The biaxial strain in the (001) plane at which CdHgTeS (Pmm2) reaches the wanted mean nearest-neighbour distance

Our aim was to tune the biaxial strain in the (001) plane until the mean nearest-neighbour distance of CdHgTeS (Pmm2) came within 0.0010 Å of 2.6846 Å. All runs were done in VASP with PBE. Our choice was restricted to the settings we could actually run, which were -1, 0, +1 and +2 %.

We started at 0 % and got 2.6779 Å. Since stretching a crystal usually moves its atoms apart and our value was too low, it made sense to try +1 % next. That run gave 2.6843 Å. That lies within the tolerance of the target, so no more runs are needed.